For Mg3Zn5S8 (Pm), the goal is a mean nearest-neighbour distance of 2.45 Å within 0.01 Å, and the share of Zn replaced by Cd that gives it is sought through LDA calculations in VASP 6.6.1. Runs are possible at 0, 20, 60, 80 and 100 % only, so the answer has to be one of these settings.

With the setting at 60 %, the first result is 2.37 Å. Since the value is below the target and a single run gives no direction, a second run follows at 20 %, giving 2.34 Å. The last step went the wrong way, so the next run is at 80 %, on the other side. It gives 2.41 Å. The direction was right, the distance not. At 100 %, further on, the result is 2.45 Å. That result lies close enough to 2.45 Å, so no further run is needed.